**Pressure and the lattice parameter a of CsNaPb2Br6 (P4/mmm)**

Question: at which pressure does the lattice parameter a of CsNaPb2Br6 (P4/mmm) reach 5.697 Å, within 0.010 Å? Answered by calculations with PBEsol+D3(BJ) in VASP. The admissible settings are 0, 1, 2 and 3 GPa, and no others.

The first run is at 3 GPa and gives 5.539 Å.

The value so far is too low. Since pressure usually shortens the lattice parameters, the next setting is 1 GPa, on the side this indicates. It gives 5.691 Å.

The target is 5.697 Å, and this result is within the tolerance. Total: two runs.